Among 11 films that contain zinc, we want one whose work function comes to 4.0 eV, within 0.1 eV. The calculations use PBE in VASP 6.6.1, one candidate at a time.

Here is the mean nearest-neighbour distance for each candidate, as found in earlier calculations:

| candidate | crystal structure | film | mean nearest-neighbour distance (Å) |
|---|---|---|---|
| Li2Zn(11-20) | R3m | 7.1 Å | 2.67 |
| ZnFeCo2(110) | P4/mmm | 8.1 Å | 2.41 |
| ZnAl4Cu(100) | I422 | 6.2 Å | 2.52 |
| ZnCdO2(110) | P4/mmm | 4.6 Å | 2.17 |
| ZnNi2Pt(110) | – | 8 Å, Pt at the surface | 2.50 |
| Li2Zn3Cd(111) | – | 11 Å, Cd at the surface | 2.66 |
| ZnAuPd2(101) | – | 9 Å, Au at the surface | 2.61 |
| ZnCu(110) | CsCl type | 6.3 Å | 2.55 |
| ZnIn2(101) | I4/mcm | 8.6 Å | 2.88 |
| Zn3Ag2(10-10) | – | 12 Å, Ag at the surface | 2.66 |
| ZrNbZn2(010) | Amm2 | 7.9 Å | 2.64 |

For films that contain zinc, a larger mean nearest-neighbour distance mostly goes with a smaller work function, as earlier results show. That helps us decide which candidate to try.

First we calculate ZnCdO2(110) and get a work function of 4.8 eV.

That is too high, so next we try a crystal with a larger mean nearest-neighbour distance: ZnFeCo2(110), whose mean nearest-neighbour distance is 2.41 Å. It gives 4.8 eV.

To bring the value down, we go to a crystal with a larger mean nearest-neighbour distance: ZnAuPd2(101), at 2.61 Å. This gives 5.2 eV.

ZnAuPd2(101) moved us away from the target, which the rule of thumb did not predict. This shows that the mean nearest-neighbour distance is only part of the story. We continue the search. Since the result is too high, the next candidate should have a larger mean nearest-neighbour distance. We take ZnIn2(101) (2.88 Å) and get 3.9 eV.

This crystal matches the target of 4.0 eV, so we are done after four runs.